Our target is a lattice parameter a of 3.88 Å for Al (fcc), within 0.01 Å. We vary the pressure and calculate each setting with r2SCAN in the unnamed plane-wave code. We restrict the search to 0, 5, 10, 15 and 20 GPa, since the setup allows runs at these settings only.

We start at 20 GPa and get 3.79 Å.

The current value is too low, and pressure usually shortens the lattice parameters. The next run therefore uses 10 GPa and returns 3.88 Å. This falls within the tolerance, which completes the search in two runs.